We look for a band gap of 0.15 eV, within 0.02 eV, among 8 crystals of space group C2/m that contain sulfur. Each candidate gets its own PBE calculation in Quantum ESPRESSO 7.5. Structure relaxation was done separately, with PBEsol. Each candidate's mean atomic mass is already available. The table shows it:

| candidate | mean atomic mass (u) |
|---|---|
| Pb4TeSe2S | 143 |
| Pb6Te2SeS3 | 139 |
| Mo2S3O3 | 42 |
| Pb2SeS | 131 |
| Fe2SO | 40 |
| HfTiSn2S8 | 60 |
| Mn3Co3S2O4 | 39 |
| Nb2S5 | 49 |

Earlier results for crystals of space group C2/m that contain sulfur show that a higher mean atomic mass mostly goes with a larger band gap. This guides the choice among these candidates.

Mn3Co3S2O4 is calculated first and gives 0.00 eV. Below target. We move to a higher mean atomic mass and calculate HfTiSn2S8, at 60 u. This gives 0.15 eV. This is within the tolerance. The search is complete.